At which biaxial strain in the (001) plane does Ba3ZrTi2O9 (P4mm) reach a mean nearest-neighbour distance of 2.201 Å, within 0.003 Å? We settle this with SevenNet-l3i5 calculations done in SevenNet 0.13.0. We can run the calculation at -2, -1, 0, +1 and +2 %, but not at settings between these values.

At 0 %, the starting point, the result is 2.168 Å.
Our current value was too low. Physics helps here: stretching a crystal usually moves its atoms apart. That fixes the side of the next setting, +1 %, and the run there gave 2.182 Å.
Drawing a straight line through the last two results puts the target at roughly +2.4 %. The next run was therefore at +2 %, the nearest available setting, and gives 2.202 Å.
With 2.202 Å at +2 %, the target is reached, and the search is complete after three runs.